Search among crystals that contain germanium for a target Debye temperature

To identify which of 9 crystals that contain germanium had a Debye temperature of 265.30 K within 10.00 K, the candidates were calculated individually with r2SCAN in the unnamed code.

Values of the volume per atom for each candidate were available from earlier calculations and are listed in the following table.

```
candidate   structure  volume per atom (Å³)
Ti2GeSnO8        Immm                  10.6
LuNbSiGeO8      I-4m2                  11.3
ZrTaGe2        P4/mmm                  19.0
Ca3GeS           Imma                  28.4
Cu2GeSe3           Cm                  21.8
GeSn             P2_1                  25.9
PdGe             Pnma                  16.1
Ru2SiGe          P2_1                  13.7
IrGe             C2/m                  16.0
```

In earlier results for crystals that contain germanium, crystals whose volume per atom was larger mostly had a lower Debye temperature. Candidates were chosen with this in mind. The first candidate was PdGe, whose Debye temperature came out as 314.04 K. Being too high, the result led to the choice of ZrTaGe2, a crystal with a larger volume per atom of 19.0 Å³, which yielded 336.34 K. The result for ZrTaGe2 moved away from the target, contrary to the rule of thumb, which showed that the volume per atom was not the only factor. As the value exceeded the target, the next candidate was GeSn, whose volume per atom was larger at 25.9 Å³. The result was 268.22 K. This result identified the crystal that had been sought, after three runs.